The question: at which share of Mo replaced by W does the volume per atom of CoIrMo6 (Pm-3) reach 15.35 Å³, within 0.02 Å³? Calculations with PET-OMat-S in UPET 0.3.1 answer it. Runs are available only at 0, 33.3, 50, 83.3 and 100 %.

First run: at 0 %, the result is 15.01 Å³. The first run used an extreme setting. Its value is too low. Only settings on one side remain. The next run uses 50 %. It gives 15.22 Å³. A straight line through the last two runs reaches the target at about 81 %. The nearest available setting is 83.3 %. It gives 15.35 Å³. The target is reached at 83.3 %, with 15.35 Å³. This took three runs.

All runs so far are collected below in the order in which they were carried out.

| share replaced (%) | volume per atom (Å³) |
|---|---|
| 0 | 15.01 |
| 50 | 15.22 |
| 83.3 | 15.35 |